# Finding the biaxial strain in the (001) plane that gives ZnCdO2 (Cm) a target strain normal to the plane

The target here is a strain normal to the plane of 3.250 % for ZnCdO2 (Cm), accepted within 0.300 %. Runs at different values of the biaxial strain in the (001) plane are calculated with PET-MAD-S 1.6 in UPET until one meets it. Calculations are possible at -2, -1, +1 and +2 %. Settings in between these values are not covered.

The search starts at +1 %, where the result is −1.589 %.

The current result is too low. Since a crystal that is stretched in a plane usually gets thinner across it, the next setting is chosen on the side that corrects this, which is −2 %. It gives 3.049 %. The search is complete after two runs, because this value is within the tolerance.